## Searching among crystals that contain tin for a chosen density

There are 14 crystals that contain tin to choose from, and the target is a density of 5.218 g/cm³, within 0.300 g/cm³. Each candidate gets its own RPBE calculation in GPAW. The table below lists the mean atomic mass of each candidate, known beforehand.

| candidate | structure | mean atomic mass (u) |
|---|---|---|
| Si7Sn | Amm2 | 39.4 |
| SiSn | P-3m1 | 73.4 |
| FeSn2 | P4/mmm | 97.8 |
| Cu2AgSn | P-6m2 | 88.4 |
| SiSn | R-3m | 73.4 |
| MgSnTeSe | P3m1 | 87.4 |
| Si2GeSn3 | Imm2 | 80.8 |
| LaSn3 | Cu3Au type | 123.8 |
| Si2GeSnO8 | Cmm2 | 31.3 |
| CuAgAu2Sn2 | Cmcm | 133.8 |
| BaSnO3 | cubic perovskite | 60.8 |
| Sr2TiSnO6 | Fm-3m | 43.8 |
| PtSn | NiAs type | 156.9 |
| SnSiO4 | F-43m | 35.1 |

Earlier results for crystals that contain tin show that those with a higher mean atomic mass mostly have a higher density as well, which helps guide the choice.

1. Starting with Cu2AgSn, the calculation gives 7.656 g/cm³.
2. Above the target, then. Next in line is BaSnO3, chosen for its lower mean atomic mass of 60.8 u, and it gives 6.750 g/cm³.
3. Too high, then. Next is Si7Sn, whose mean atomic mass of 39.4 u is lower, and it yields 2.893 g/cm³.
4. A straight line through the last two results puts the target at a mean atomic mass of about 52.3 u. Of the candidates left, Sr2TiSnO6 comes nearest (43.8 u), and it gives 5.435 g/cm³.

This is the crystal the search was looking for, found after four runs.